Calculations with r2SCAN+rVV10, carried out in VASP, were used to determine the share of Sn replaced by Zr at which the lattice parameter a of SnO2 (Pa-3) equals 5.09 Å within 0.01 Å. Results exist for the settings 0, 25, 50 and 75 % only. Intermediate settings were not computed.

The run at 75 %, the first of the series, gives 5.17 Å. A value that is too high at the outermost setting leaves only one direction open. This was the outcome of the first run, and the search continued with 25 %, which gave 5.13 Å. The direction was correct, but the target was not yet reached. At 0 %, the result is 5.10 Å. As the result falls within the tolerance, the search is complete.